Calculations with LDA in CP2K were used to determine at which pressure the mean nearest-neighbour distance of ZnSiN2 (P3m1) comes to 1.766 Å, within 0.001 Å. Runs are available at 0, 3, 6 and 9 GPa and at no other settings, which means the setting in question can only be one of these.

The search begins at 3 GPa, where the result is 1.759 Å. It is known that pressure usually brings the atoms closer together. With the current value too low, this pointed the search toward 0 GPa, and the run there gave 1.766 Å. The result is within the tolerance of the target, which concludes the search.